Searching crystals of space group R3 for a target minimum direct gap

Using PBE in CP2K, the minimum direct gap is calculated candidate by candidate until one of the 13 crystals of space group R3 comes within 0.20 eV of 4.09 eV. For the crystal structures, a prior relaxation with LDA was used. Known values of mean atomic mass for all candidates are listed here.

| candidate | mean atomic mass (u) |
|---|---|
| LaScAlInO6 | 42.17 |
| LaLuScAlO6 | 48.18 |
| Sc2AlBiO6 | 42.19 |
| Li2TaSbO6 | 41.26 |
| Zn2GeSnO6 | 41.81 |
| Ru4Si3Ge | 70.15 |
| Li2TaNbO6 | 38.37 |
| Os4Si3Ge | 114.73 |
| Mg2GeSnO6 | 33.59 |
| ScAl5N6 | 21.99 |
| Al3GaO6 | 24.67 |
| Sc3GaO6 | 30.06 |
| Mg2HfGeO6 | 39.57 |

The choice of candidates follows a pattern seen in earlier results for crystals of space group R3: a higher mean atomic mass mostly comes with a smaller minimum direct gap.

1. A first calculation for Zn2GeSnO6 yields a minimum direct gap of 2.10 eV.
2. Since the value is below the target, a candidate with a lower mean atomic mass is chosen: ScAl5N6, at 21.99 u. Its result is 4.12 eV.

This crystal is the one that was looked for, found after two runs.